This problem asks for the thickness of a film with (001) faces that brings the density of states near the Fermi level of Ni2Mo (Immm) to 2.2 states/eV per atom, within 0.1 states/eV per atom. Each run is a PBE calculation in VASP. The structures entering these calculations were taken from an earlier relaxation with PBEsol. Calculations can be carried out only at the following settings: 3.8, 7.6, 11.4 and 15.2 Å.

The initial calculation at 7.6 Å yields 1.2 states/eV per atom. The result lies below the target, and one run alone does not indicate the direction of change. A second run at 3.8 Å gives 2.2 states/eV per atom. This lies within the tolerance of the target value, and no further runs are needed.